# Finding the biaxial strain in the (100) plane that gives Nb2AsP (Imm2) the wanted density

This section asks which biaxial strain in the (100) plane gives Nb2AsP (Imm2) a density of 7.378 g/cm³, within 0.020 g/cm³. Each run is a MACE-MPA-0 calculation in MACE. We can run calculations at -1, 0, +1 and +2 %, and at no other settings.

We start at +2 %, which gives 7.155 g/cm³. So far the value is too low. Since stretching a crystal usually lowers its density, the next run moves to the side that this points to, with +1 %, and gives 7.248 g/cm³. A linear estimate through the two most recent results points to about -0.4 %. At 0 %, the nearest setting available, we get 7.339 g/cm³. The step helped, though not enough. Continuing to -1 % gives 7.427 g/cm³. No available setting works here. The neighbouring settings -1 % and 0 % bracket the target of 7.378 g/cm³, yet both miss it by more than the tolerance. The closest result comes from 0 %, at 7.339 g/cm³. Drawing a straight line between the two results puts the target at roughly -0.4 %.